A search was made for the biaxial strain in its plane at which the mean nearest-neighbour distance of Pt2SnSe6 (single layer) equals 2.568 Å to within 0.001 Å, using PBE as implemented in CP2K. Only the settings 0, +0.5, +1 and +2 % can be examined, as the runs are restricted to these values.

The search begins at 0 %, where the value is 2.561 Å.

It is known that stretching a crystal usually moves its atoms apart. As the result so far was too low, the search continued with +0.5 %, yielding 2.565 Å.

Drawing a straight line through the last two points suggests a setting of about +0.88 %. The calculation at +1 %, the nearest possible value, gives 2.568 Å.

This is close enough to the target of 2.568 Å, and the search ended after three runs.